# Which of the crystals with the wurtzite structure has the mean nearest-neighbour distance we are after

Which of the 11 crystals with the wurtzite structure has a mean nearest-neighbour distance of 2.45 Å, give or take 0.03 Å? I checked one candidate at a time with PET-OMAD-S calculations in UPET.

Each candidate's mean atomic mass was known in advance:

| candidate | mean atomic mass (u) |
|---|---|
| MoN | 54.98 |
| GaBi | 139.35 |
| MgO | 20.15 |
| MgS | 28.18 |
| InSi | 71.45 |
| MgTe | 75.95 |
| BP | 20.89 |
| MgSe | 51.64 |
| GeC | 42.32 |
| BeTe | 68.31 |
| CdS | 72.23 |

Among crystals with the wurtzite structure, a higher mean atomic mass has mostly gone with a larger mean nearest-neighbour distance in earlier results. That steered which candidate I picked next.

I started with MgTe, which gave 2.79 Å.

That is too high, so the next candidate needed a lower mean atomic mass: GeC, with 42.32 u. It gave 1.97 Å.

A straight line through the last two results puts the target at a mean atomic mass of about 62.01 u. Of the candidates left, BeTe comes nearest (68.31 u), and it gave 2.43 Å.

That puts it within the tolerance, so I stopped the search with this crystal.